Here we search for the share of Au replaced by Ag that gives In3Au4Sn (Pmm2) a lattice parameter a of 3.7556 Å, within 0.0005 Å. Each run is a calculation with PET-OMat-S in UPET 0.3.1. Only the settings 0, 6.25, 12.5 and 25 % can be used for the runs, so we have to pick from this list.

We start at 6.25 % and get 3.7541 Å.

That is too low, and one run alone does not tell us which way to go, so we make a second run at 12.5 %. It gives 3.7482 Å.

We went the wrong way with the last step, so we switch to the other side and run at 0 %. This gives 3.7568 Å.

Between 0 % and 6.25 % there are no other settings to try, and the target of 3.7556 Å falls between their results. Neither result is within the tolerance, though. The best we have is 0 %, at 3.7568 Å. A straight-line estimate puts the target at about 2.8 %.